Finding the biaxial strain in its plane at which GaSe (single layer) reaches a chosen ionisation energy

For GaSe (single layer), the question is what biaxial strain in its plane gives an ionisation energy of 5.90 eV, within 0.01 eV. Runs at different settings were calculated in VASP 6.6.1 with PBEsol. Calculations can only be carried out at the following settings: -2, -1, 0, +1 and +2 %.

Starting at +2 %, the calculated value is 5.76 eV. Since the first result was too low and it came from the setting at the very end of the range, the search had to move in the only direction left. This led to 0 %, which gave 5.85 eV. A straight line through the last two runs reaches the target at about -1.1 %. The nearest setting available is -1 %, which gives 5.90 eV. This is within the tolerance of the target, so the search ends here.